How the pressure controls the change in volume per atom of TiWO5 (I4mm)

The task is to find the pressure at which TiWO5 (I4mm) has a change in volume per atom of -4.36 %, to within 0.30 %, using calculations with PBE in VASP 6.6.1. The set of possible settings is fixed: runs can be made at 3, 6, 9 and 12 GPa, but not at any other value.

As a starting point we take 12 GPa, and the result is -8.94 %.
Run one took an extreme setting and fell short. Settings on one side are all that is left. Trying 9 GPa gives -6.65 %.
A linear estimate from the last two runs puts the target at roughly 6.0 GPa. The nearest setting available is 6 GPa, which gives -4.49 %.
This lies within the tolerance of the target, so the search ends here.